Selecting from arsenic-doped crystals by change in volume per atom

Of 12 arsenic-doped crystals, which reaches a change in volume per atom of -2.66 % (tolerance 0.08 %)? Each candidate is calculated in turn with PBEsol in CP2K 2026.2.

Earlier calculations give the following distance to the site's neighbours for the candidates.

| candidate | crystal structure | defect | mean distance to neighbours (Å) |
|---|---|---|---|
| Si7Ge | P-42m | As-doped, −2.25% biaxial strain in the (001) plane, cell of 32 atoms | 2.415 |
| Se | C2 | As-doped, +2% biaxial strain in the (11-20) plane, cell of 24 atoms | 2.565 |
| InSb | zinc blende | As-doped, cell of 32 atoms | 2.696 |
| VAg3Te4 | P-43m | As-doped, cell of 32 atoms | 2.489 |
| Hf2Ge | I4/mcm | As-doped, cell of 24 atoms | 2.789 |
| InCdSbTe | R3m | As-doped, cell of 28 atoms | 2.671 |
| SnPbTeS | R3m | As-doped, cell of 28 atoms | 2.991 |
| Si5C | P-6m2 | As-doped, cell of 36 atoms | 2.367 |
| Si2Ge3Sn | P3m1 | As-doped, cell of 24 atoms | 2.511 |
| Ge | Ia-3 | As-doped, cell of 32 atoms | 2.558 |
| CdAg2SnSe2S2 | Fmm2 | As-doped, cell of 32 atoms | 2.582 |
| SrLi2HfGe2 | P-62m | As-doped, cell of 36 atoms | 2.616 |

Among arsenic-doped crystals, those with a larger distance to the site's neighbours have mostly had a smaller change in volume per atom in earlier results. The choice follows this trend.

The first candidate, As-doped Si2Ge3Sn, gives 0.39 %. Since the value is above the target, As-doped SnPbTeS follows, with its larger distance to the site's neighbours of 2.991 Å. It gives -2.66 %. That matches the target within tolerance. The search ends with this crystal.